Which of 10 crystals that contain zinc has a band gap of 6.5 eV, within 0.1 eV? We calculate the band gap with PBE0 in VASP, one candidate at a time. The crystal structures were relaxed beforehand with r2SCAN. Known in advance: the mean atomic mass of each candidate. Here it is:

| candidate | structure | mean atomic mass (u) |
|---|---|---|
| ZnCO3 | R-3c | 25 |
| VZnAsO6 | Cm | 32 |
| Zn2HgSe2S | Imm2 | 87 |
| Mg3ZnCd2O6 | Pm | 38 |
| Mg3Zn3In4N8 | C2 | 47 |
| Zn2CdSe2S | P1 | 72 |
| Sc2ZnS4 | spinel | 41 |
| ZnCu2GeTe4 | I-42m | 97 |
| MgZnO2 | Pm | 30 |
| Mg2ZnCd2HgTe6 | P1 | 109 |

We use a trend from earlier results. In crystals that contain zinc, the band gap is mostly smaller when the mean atomic mass is higher. We calculate MgZnO2 first. It gives 4.1 eV. Since the result is too low, we choose a crystal with a lower mean atomic mass. This is ZnCO3, at 25 u. Its result is 6.5 eV. That matches the target. The search stops here.